# Search among crystals of space group Pmm2 that contain oxygen for a target band gap

Among 8 crystals of space group Pmm2 that contain oxygen, a band gap of 2.414 eV, within 0.070 eV, is sought. Each candidate is calculated in turn with rSCAN in VASP 6.6.1. Geometries come from a prior relaxation with r2SCAN.

For all candidates the mean atomic mass is known and listed below.

```
candidate   mean atomic mass (u)
Sr2ZrTiO6                     41
Ba3ZrTi2O9                    50
TaNbO5                        51
Hf2TiMoO8                     52
Sr2HfTiO6                     50
BaSrZrTiO6                    46
SrZrTiPbO6                    53
TiTaSn2O6                     56
```

The choice is guided by earlier results for crystals of space group Pmm2 that contain oxygen: a higher mean atomic mass usually comes with a smaller band gap.

The first candidate is BaSrZrTiO6, with a band gap of 2.761 eV. The value lies above the target, so Ba3ZrTi2O9 is chosen for its higher mean atomic mass, 50 u. It yields 2.519 eV. Following a linear estimate, the target should lie at a mean atomic mass of about 52 u. No remaining crystal is closer to this than Hf2TiMoO8, at 52 u. Its result is 0.947 eV. The value lies below the target, so TaNbO5 is chosen for its lower mean atomic mass, 51 u. It yields 2.384 eV. This is within the tolerance, and the search stops at this crystal after four runs.